Calculations with PBEsol in VASP 6.6.1 are used to find at which biaxial strain in the (0001) plane the mean nearest-neighbour distance of NaCNO (R3m) equals 1.5051 Å, within 0.0006 Å. Calculations are available only at -2.4, -1.2, 0, +1.2 and +2.4 %.

The search begins at 0 %, which gives 1.5114 Å.
So far the value is too high. It is known that stretching a crystal usually moves its atoms apart, and this points to -2.4 % as the next setting. The calculation there gives 1.5055 Å.
Since the value is now within the tolerance, no further runs are needed. The search took two runs in all.